# Screening crystals that contain selenium for a target elastic constant C13

This search covers 10 crystals that contain selenium. The target is an elastic constant C13 of 4 GPa, within 1 GPa. rev-vdW-DF2 calculations in CP2K 2026.2 are run for one candidate at a time. The candidates and their formation energies, known from earlier calculations, are shown in the table below.

| candidate | formation energy (eV/atom) |
|---|---|
| TiSeS (P-3m1) | -1.21 |
| InSe (R3m) | -0.50 |
| Hg5Te4Se (I4/mmm) | -0.12 |
| HfTaSe4 (P-6m2) | -1.02 |
| GeSnTeSe (R3m) | -0.33 |
| HfSeS (R3m) | -1.41 |
| TaCdSe2 (P-6m2) | -0.60 |
| K3BaSe2Cl (P4/mmm) | -1.58 |
| Sn5Te4Se (I4/mmm) | -0.36 |
| ZnPb3Se3S (R3m) | -0.46 |

Within crystals that contain selenium, the formation energies and elastic constants C13 from earlier results mostly rise together. A higher formation energy thus points to a higher elastic constant C13. This guides which candidate is tried next. The first candidate is TiSeS. Its elastic constant C13 comes out as 16 GPa. This is too high. A crystal with a lower formation energy is next: K3BaSe2Cl, with -1.58 eV/atom. It gives 4 GPa. This is the crystal that was looked for. No further candidates need to be checked.